Finding a crystal with a set density among crystals of space group Cmmm

To find the crystal among 14 crystals of space group Cmmm whose density is 12.7 g/cm³, within 0.4 g/cm³, the candidates were calculated one by one with the unnamed plane-wave code at the PBE level. The following table gives the mean atomic mass of each candidate, which was known before the search.

| candidate | mean atomic mass (u) |
|---|---|
| TiMo3Si8 | 46.70 |
| TiC | 29.94 |
| SbSeBr3 | 88.09 |
| Al5GaN6 | 24.06 |
| In4Sb | 116.21 |
| NaRh | 62.95 |
| SrPd2B3 | 55.48 |
| SrZr2SnO6 | 48.48 |
| Sc2As3Se3 | 68.95 |
| MgH | 12.66 |
| GaIr3 | 161.60 |
| Cd3O | 88.31 |
| WSi2C3 | 46.01 |
| PbC | 109.61 |

Previous results for crystals of space group Cmmm reveal a tendency for a higher mean atomic mass to accompany a higher density, and the candidates were chosen with this in mind.

1. Starting with WSi2C3, the density comes out as 5.6 g/cm³.
2. Because the last result is too low, In4Sb was taken next, as its mean atomic mass of 116.21 u is higher, and the calculation gives 6.3 g/cm³.
3. Since the result is too low, I chose a crystal with a higher mean atomic mass next, namely GaIr3 (161.60 u), and it gives 18.5 g/cm³.

This brings the search to an end without a result. The computed values and the rule behind the search point to a mean atomic mass from 116.21 u to 161.60 u for the crystal we want, and the list of untried candidates contains nothing in that window. The closest we came was GaIr3, at 18.5 g/cm³.